This entry looks for the biaxial strain in the (010) plane at which Co3Pd (Imm2) has a density of 10.10 g/cm³, within 0.04 g/cm³. The runs use PET-OMat-S in UPET 0.3.1. Runs are available only at -3.6, -2.4, -1.2 and 0 %.

At 0 %, the first result is 9.72 g/cm³. The value so far is too low. It is known that stretching a crystal usually lowers its density. The next setting is therefore -2.4 %. It gives 10.11 g/cm³. This lies close enough to the target of 10.10 g/cm³. The search stops after two runs.